The task is to find, among 10 films with (110) faces, a crystal with an ionisation energy of 4.871 eV, within 0.100 eV. The ionisation energy is computed for one candidate after another, using HSE06@PBE in GPAW 26.7.0. The geometries used here come from an earlier relaxation with PBEsol.

Earlier calculations give the band gap of each candidate. The table below lists these values.

| candidate | crystal structure | film | band gap (eV) |
|---|---|---|---|
| AlAs(110) | – | 14 Å, As at the surface | 1.47 |
| Ga3AsP2(110) | Cmc2_1 | 11.4 Å | 2.02 |
| Pb3TeSeS(110) | I4mm | 9.3 Å | 1.11 |
| Cs2RbI3(110) | I4/mmm | 15.1 Å | 4.84 |
| BeO(110) | P4_2/mnm | 8.2 Å | 7.04 |
| InP(110) | zinc blende | 22.8 Å | 1.59 |
| BeSnP2(110) | I-42d | 5.7 Å | 0.60 |
| Al5B2N7(110) | – | 11 Å, B at the surface | 2.55 |
| AlSb(110) | zinc blende | 13.1 Å | 1.16 |
| GaAs(110) | zinc blende | 16.1 Å | 1.48 |

Earlier results give us a guide for films with (110) faces. The band gap and the ionisation energy mostly rise together in them. So a larger band gap points to a higher ionisation energy.

1. The search begins with BeO(110), which gives 8.486 eV.
2. The result exceeds the target. The next candidate should have a smaller band gap. We take Pb3TeSeS(110), whose band gap is 1.11 eV, and obtain 4.588 eV.
3. From the last two points, a straight line predicts a band gap of roughly 1.54 eV. The nearest remaining crystal is InP(110), with 1.59 eV. It yields 5.555 eV.
4. A linear estimate from the last two results suggests a band gap of about 1.25 eV. Among those left, AlSb(110) is nearest, at 1.16 eV. Its result is 5.134 eV.

Consider the range that the search rule and the earlier results allow. The wanted band gap lies between 1.11 eV and 1.16 eV. We check the untried candidates against this range. None of them falls inside it. The best result remains 5.134 eV, obtained for AlSb(110).